## Tuning the minimum direct gap of Sr2ZrPbO6 (Fm-3m) by pressure

The question was at which pressure the minimum direct gap of Sr2ZrPbO6 (Fm-3m) reaches 3.083 eV, within 0.030 eV. We answered it with PBEsol calculations in VASP. The possible settings were 0, 2.5, 5 and 7.5 GPa, and runs were restricted to these.

At 2.5 GPa, the first calculation gave 2.924 eV. Because the value was too low and one run gave no direction, we made a second run at 0 GPa. It came out at 2.744 eV. A linear estimate from the last two runs gave about 4.7 GPa. At 5 GPa, the nearest available setting, the result was 3.096 eV. This was close enough to 3.083 eV, which ended the search after three runs.

The table below lists every run in the order it was carried out.

```json
[
  {"pressure (GPa)": 2.5, "minimum direct gap (eV)": 2.924},
  {"pressure (GPa)": 0, "minimum direct gap (eV)": 2.744},
  {"pressure (GPa)": 5, "minimum direct gap (eV)": 3.096}
]
```